We are given 10 crystals with the fluorite structure and need one with a minimum optical phonon frequency of 1235 cm⁻¹, to within 6 cm⁻¹. Candidates are calculated one by one using PET-OMAD-S in UPET 0.3.1. The mean atomic mass of each candidate is already known and listed below.

| candidate | mean atomic mass (u) |
|---|---|
| BaCl2 | 69.41 |
| IrSi2 | 82.80 |
| AuSb2 | 146.83 |
| PdGe2 | 83.89 |
| PtGe2 | 113.45 |
| ZrS2 | 51.78 |
| ZrO2 | 41.07 |
| ZrSe2 | 83.06 |
| PtSn2 | 144.17 |
| VH2 | 17.65 |

Here we rely on earlier results for crystals with the fluorite structure, in which a higher mean atomic mass mostly goes together with a lower minimum optical phonon frequency.

The first candidate is ZrO2, whose minimum optical phonon frequency comes out as 242 cm⁻¹. To bring the value up, the next candidate has a lower mean atomic mass: VH2 (17.65 u). It returns 1238 cm⁻¹. Since this crystal meets the target, the search is complete after two runs.